Matching a desired density within crystals that contain tantalum

Using the unnamed code at the r2SCAN+D3(BJ)+SOC level, we calculate the density of 10 crystals that contain tantalum one at a time until a value of 14.094 g/cm³, within 0.300 g/cm³, is found. The candidates and their known values of the mean atomic mass are given in the following table.

| candidate | structure | mean atomic mass (u) |
|---|---|---|
| Ba2LaTaO6 | C2/m | 69.1 |
| TaMo | Cmmm | 138.4 |
| TaNb7N8 | P-6m2 | 59.0 |
| Ta2C | Pnnm | 124.6 |
| TaV2 | cubic Laves | 94.3 |
| Ca2LaTaO6 | C2/m | 49.6 |
| Ta3NbC4 | Pm-3m | 85.5 |
| Ta2Mo3 | I4/mmm | 129.9 |
| Ta5NbC3 | P31m | 114.9 |
| Ta5Nb3N8 | Amm2 | 81.0 |

For crystals that contain tantalum, earlier data suggest that the density is mostly higher where the mean atomic mass is higher, which is used to direct the search. Ca2LaTaO6 is calculated first and gives 5.822 g/cm³. As this falls short of the target, a crystal with a higher mean atomic mass is chosen next: Ta2Mo3, with 129.9 u, which gives 13.307 g/cm³. From a linear estimate through the last two points, the target should lie at a mean atomic mass of approximately 138.3 u. We therefore calculate TaMo (138.4 u), the nearest remaining candidate, obtaining 13.970 g/cm³. The result agrees with 14.094 g/cm³ within the tolerance, so this crystal is the one sought.